This search looks for the biaxial strain in the (001) plane that gives SrSi2 (I4_1/amd) a volume per atom of 22.481 Å³. The tolerance is 0.050 Å³. Each run uses PBEsol in VASP. Settings are fixed in advance. They are -0.75, 0, +0.75 and +1.5 %, and runs are possible at these only.

The first run is at 0 %. It gives 22.081 Å³.

The value so far is too low. It is known that stretching a crystal usually gives it more volume. The next setting is therefore +0.75 %. It gives 22.354 Å³.

The change helped but was not enough. A run further on, at +1.5 %, gives 22.628 Å³.

The target, 22.481 Å³, sits between two neighbouring settings. These are +0.75 % and +1.5 %. Each result is outside the tolerance. +0.75 % gives the nearer value, 22.354 Å³. Interpolating between them gives roughly +1.10 %.